We looked for a crystal among 9 crystals of space group Cmmm that contain fluorine whose formation energy is -1.32 eV/atom, with a tolerance of 0.05 eV/atom. Each candidate was calculated in turn with PET-MAD-S 1.6 in UPET 0.3.1. Here is the mean atomic mass of each candidate, which is known before the search starts.

```
candidate,mean atomic mass (u)
Li2YTe2F,63
YAg2Te2F,96
Rb2YTe2F,89
Na2YTe2F,68
K2YTe2F,74
RbK3F4,35
Ca3BeF8,23
NbNF,42
Cd2SnF6,51
```

Previous results for crystals of space group Cmmm that contain fluorine suggest that the mean atomic mass and the formation energy tend to rise together: a higher mean atomic mass mostly means a higher formation energy. We let this guide our choice.

For NbNF, our first candidate, we get a formation energy of -1.68 eV/atom. That falls short of the target. Moving to a higher mean atomic mass, we tried Cd2SnF6 at 51 u, which gives -2.44 eV/atom. With Cd2SnF6 the value moved the wrong way, even though the rule of thumb said otherwise. The mean atomic mass alone does not settle it, so we went on. To raise the result, Rb2YTe2F is taken next, with a higher mean atomic mass of 89 u. It gives -1.85 eV/atom. The result is too low. YAg2Te2F, with a mean atomic mass of 96 u, is a candidate with a higher mean atomic mass, and it gives -1.32 eV/atom. This crystal fits the target of -1.32 eV/atom, and the search ends after four runs.